How to pick, from crystals that contain ruthenium, a crystal with a given density of states near the Fermi level

Our question is which of 14 crystals that contain ruthenium has a density of states near the Fermi level of 0.906 states/eV per atom, allowing a tolerance of 0.030 states/eV per atom. We calculate the density of states near the Fermi level with PBEsol in CP2K, one candidate after another. For these calculations we started from crystal structures that had been relaxed with PBE.

The following table lists the candidates together with their mean atomic mass, which is already known.

```
candidate   structure  mean atomic mass (u)
Al4NiRhRu2       R-3m                 58.96
La2CuRuSb4      P-4m2                116.18
AlRuW            P3m1                103.96
BaSrRu2O6        Amm2                 52.31
CaHfRu2O6         R32                 51.67
LaRu2Si2       I4/mmm                 79.44
Al2NiPtRu        I4mm                 81.76
LaRu2Ge2       I4/mmm                 97.26
RbRuMoAs2       I-4m2                 86.47
Ir2Ru       CdI2 type                161.84
IrRu          WC type                146.64
CoIrRuSi6        I4mm                 57.86
Sr2ZrRuO6        I4/m                 46.35
RuB4             Pnnm                 28.86
```

A helpful pattern comes from earlier results for crystals that contain ruthenium: when the mean atomic mass is higher, the density of states near the Fermi level is mostly higher too. We use this to decide where to look. The first candidate is CaHfRu2O6, and the calculation gives a density of states near the Fermi level of 0.536 states/eV per atom. The result is too low. Following our rule, we turn to AlRuW, which has a higher mean atomic mass of 103.96 u, and obtain 0.750 states/eV per atom. From a linear estimate based on the last two results, the target lies at a mean atomic mass of about 142.08 u. Among those left, IrRu is nearest (146.64 u) and gives 0.886 states/eV per atom. Since this result falls within the tolerance, we have found the crystal that matches 0.906 states/eV per atom, after three runs.